Which biaxial strain in the (001) plane brings the mean nearest-neighbour distance of Mg4CuSe5 (I4/mmm) to a set value?

Which biaxial strain in the (001) plane gives Mg4CuSe5 (I4/mmm) a mean nearest-neighbour distance of 2.6358 Å, to within 0.0005 Å? Runs with PBEsol in VASP settle the question. Only the settings -0.75, 0, +0.75 and +1.5 % are available for runs.

You start at 0 % and obtain 2.6369 Å. That is too high, and one run does not show which way to go, so the second run uses -0.75 %. It gives 2.6381 Å. Drawing a straight line through the last two results puts the target near +0.69 %. The run at +0.75 %, the nearest setting, gives 2.6357 Å. The value is within the tolerance, and the search ends after three runs.